# Target elastic constant C13 for BeSO4 (I-4): search over pressure

The question for BeSO4 (I-4) is which pressure gives an elastic constant C13 of 90 GPa within 4 GPa. Runs with PBEsol in Quantum ESPRESSO settle it. We can run the calculation at 0, 4, 8, 12 and 16 GPa, but not at any other setting.

Starting from 0 GPa, the calculation returns 26 GPa. Run one was made at the edge of the available settings. Its value was too low, which leaves settings on one side only. Setting 8 GPa comes next and gives 68 GPa. A linear estimate from the last two runs puts the target near 12.2 GPa. We run at 12 GPa, the closest available setting, and obtain 89 GPa. This is within the tolerance, so the search stops here.